Searching among films that contain boron for a chosen electron affinity

Which of 9 films that contain boron reaches an electron affinity of 4.464 eV, within 0.090 eV? To answer this, I computed the electron affinity of one candidate at a time with PBEsol in GPAW. Table 1 lists the band gap of each candidate, taken from earlier calculations.

| candidate | crystal structure | film | band gap (eV) |
|---|---|---|---|
| B2PN(11-20) | R3m | 5.8 Å | 1.1 |
| LaB6(111) | Pm-3m | 4.8 Å | 0.2 |
| CsBSe3(001) | P2_1/c | 8.9 Å | 1.6 |
| AlBP2(010) | Cm | 6.6 Å | 0.9 |
| Al2In2BAs5(010) | Cm | 6.0 Å | 0.3 |
| Al2B3N5(100) | C2 | 12.5 Å | 3.5 |
| BPS4(100) | I-4 | 7.9 Å | 2.1 |
| In2BSb3(100) | Imm2 | 8.4 Å | 0.2 |
| Al2B3SbN6(11-20) | – | 9 Å, Sb at the surface | 3.1 |

Among films that contain boron, a larger band gap has in earlier calculations mostly gone together with a smaller electron affinity, and I relied on this to choose the next candidate.

The search opened with B2PN(11-20), which yielded 4.283 eV.

With the result too low, I selected AlBP2(010), which has a smaller band gap of 0.9 eV. It yielded 4.403 eV.

With this result inside the tolerance, I identified this crystal as the one sought.